Among 10 films that contain lead, we search for one with an electron affinity of 3.902 eV within 0.030 eV, calculating each candidate separately with HSE06 in VASP. All geometries come from an earlier relaxation with PBEsol.

The band gap of each candidate is known from earlier calculations and is listed in the table below.

```
candidate         crystal structure                     film  band gap (eV)
Sn2PbS3(11-20)                P-3m1                    4.1 Å           2.06
Pb2TeS(11-20)                  R-3m                    8.7 Å           1.65
Ge2Pb3Te5(11-20)                  –  11 Å, Ge at the surface           0.37
SnPb2Se3(11-20)               P-3m1                    4.3 Å           1.82
PbS(110)                  rock salt                    8.3 Å           1.96
Pb3TeSe2(010)                P2_1/m                    6.6 Å           0.90
Pb2TeSe(11-20)                 R-3m                    4.4 Å           1.86
Pb5TeSe4(110)                  C2/m                    8.2 Å           1.44
Pb4Se3S(110)                 P4/mmm                    9.1 Å           1.26
SnPbF4(001)                       –   8 Å, Sn at the surface           4.95
```

Here we rely on earlier results for films that contain lead, in which a larger band gap mostly goes together with a smaller electron affinity.

For Pb2TeSe(11-20), the first candidate, the result is 3.216 eV. Too low, then. Next is Ge2Pb3Te5(11-20), whose band gap of 0.37 eV is smaller, and it yields 4.426 eV. A straight line through the last two results puts the target at a band gap of about 1.02 eV. Of the remaining candidates, Pb3TeSe2(010) (0.90 eV) comes nearest and gives 3.921 eV. With this crystal the search ends after three runs.